The question in this section is which of 15 crystals that contain nitrogen has a maximum zone-centre phonon frequency without LO shift of 865.30 cm⁻¹, to within 30.00 cm⁻¹. The maximum zone-centre phonon frequency without LO shift was calculated one candidate at a time with rev-vdW-DF2 in CP2K 2026.2. The mean atomic mass was already available for all the candidates and is listed below.

<table>
<tr><th>candidate</th><th>structure</th><th>mean atomic mass (u)</th></tr>
<tr><td>TaMoN</td><td>P4/nmm</td><td>96.97</td></tr>
<tr><td>AlN</td><td>P6_3/mmc</td><td>20.49</td></tr>
<tr><td>InN</td><td>wurtzite</td><td>64.41</td></tr>
<tr><td>ScNbN2Cl2</td><td>P-6m2</td><td>39.46</td></tr>
<tr><td>GaN</td><td>P6_3/mmc</td><td>41.87</td></tr>
<tr><td>NbN</td><td>WC type</td><td>53.46</td></tr>
<tr><td>InAlN2</td><td>R-3m</td><td>42.45</td></tr>
<tr><td>TiNbCN</td><td>P4/mmm</td><td>41.70</td></tr>
<tr><td>InBSbN</td><td>P3m1</td><td>65.35</td></tr>
<tr><td>BN</td><td>P6_3/mmc</td><td>12.41</td></tr>
<tr><td>WN</td><td>WC type</td><td>98.92</td></tr>
<tr><td>BN</td><td>P-6m2</td><td>12.41</td></tr>
<tr><td>HfNbCN</td><td>P4/mmm</td><td>74.35</td></tr>
<tr><td>YSc2N3</td><td>I4/mmm</td><td>36.81</td></tr>
<tr><td>ScGaN2</td><td>R-3m</td><td>35.67</td></tr>
</table>

For crystals that contain nitrogen, earlier results suggest that a higher mean atomic mass usually goes with a lower maximum zone-centre phonon frequency without LO shift. This trend helped to decide which candidate to try next.

1. The first candidate is InN, and its maximum zone-centre phonon frequency without LO shift comes out as 560.12 cm⁻¹.
2. The result falls short of the target, so ScGaN2 was chosen for its lower mean atomic mass (35.67 u). It gives 626.13 cm⁻¹.
3. The value is below the target, so the next candidate has a lower mean atomic mass. This is BN (P6_3/mmc) (12.41 u), which gives 1357.88 cm⁻¹.
4. A linear estimate based on the last two results suggests a mean atomic mass of about 28.07 u. Of the remaining crystals, AlN (20.49 u) lies nearest to this, and its result is 857.11 cm⁻¹.

This is close enough to 865.30 cm⁻¹ to meet the tolerance, so this crystal is the one that was wanted.